This search varies the pressure for ZrPtGe (half-Heusler) until its minimum optical phonon frequency comes within 1 cm⁻¹ of 180 cm⁻¹. Each run uses PBEsol in Quantum ESPRESSO. Runs are possible only at 0, 3, 6 and 12 GPa.

The first run, at 0 GPa, gives 178 cm⁻¹. The opening run takes an extreme setting. Its value comes out too low, so only the settings on one side stay in play. Next is 6 GPa, which gives 190 cm⁻¹. With the target between the values at 0 GPa and 6 GPa, the next setting is 3 GPa, between the two. It yields 184 cm⁻¹. The target, 180 cm⁻¹, falls between two neighbouring settings, 0 GPa and 3 GPa. Neither result lies within the tolerance, so no setting fits. 0 GPa comes nearest with 178 cm⁻¹. By linear interpolation, the target corresponds to about 1.0 GPa.

In order of execution, the runs are as follows.

| pressure (GPa) | min. optical phonon at Γ (cm⁻¹) |
|---|---|
| 0 | 178 |
| 6 | 190 |
| 3 | 184 |